A value of the pressure is looked for at which the density of Nb3Co2NiRu6 (Pmm2) lies within 0.030 g/cm³ of 10.978 g/cm³. The calculations are done in VASP with PBE. For this question, the settings at which runs can be carried out are 0, 4, 8 and 12 GPa, and no others.

A value of 11.036 g/cm³ is found in the first run, which is made at 12 GPa. A value that is too high has been obtained. As pressure raises the density, the next run is made at 4 GPa. This run yields 10.735 g/cm³.

The target lies between the results at 4 GPa and 12 GPa, so the next run is made at 8 GPa, between the two. It gives 10.889 g/cm³. No available setting gives a result within the tolerance. The target, 10.978 g/cm³, falls between the results of 8 GPa and 12 GPa, which are adjacent settings. Of these, 12 GPa comes closest, with 11.036 g/cm³. If a straight line is drawn between the two results, it meets the target at roughly 10.4 GPa.